### RbBe2BO3F2 (R32): tuning the minimum direct gap through the strain along [0001] under uniaxial stress

The task is to find the strain along [0001] under uniaxial stress that brings the minimum direct gap of RbBe2BO3F2 (R32) to 5.876 eV, within 0.009 eV. Each run is a calculation with LDA in VASP. Before these calculations, all structures were relaxed with PBEsol. Calculations are available only at the following settings: -3, -2, -1 and 0 %.

We begin at 0 %. The result is 5.818 eV.

The value from the first run is too low. That run used the outermost setting, so nothing lies further in that direction. We therefore turn to -2 %, and obtain 5.941 eV.

The last two runs define a straight line. It meets the target at roughly -0.9 %. The closest setting available is -1 %, with a result of 5.880 eV.

This is within the tolerance. No further run is needed.